## Tuning the lattice parameter c of GaInTeSe2 (R3m) by varying the pressure

The question was at which pressure GaInTeSe2 (R3m) would have a lattice parameter c of 26.51 Å, to within 0.04 Å. Calculations with LDA in CP2K were used to answer it. For this question, the available settings were 0, 1, 2 and 3 GPa, and each run used one of these values.

At 3 GPa, the first calculation gave 26.01 Å. At this point the value was too low. From physics, pressure usually shortens the lattice parameters. Following this, 2 GPa was run next and gave 26.22 Å. The last two runs, joined by a straight line, pointed to about 0.6 GPa. Since the nearest available setting was 1 GPa, the run was made there. It gave 26.48 Å. This result was close enough to the target of 26.51 Å, and the search was stopped after three runs.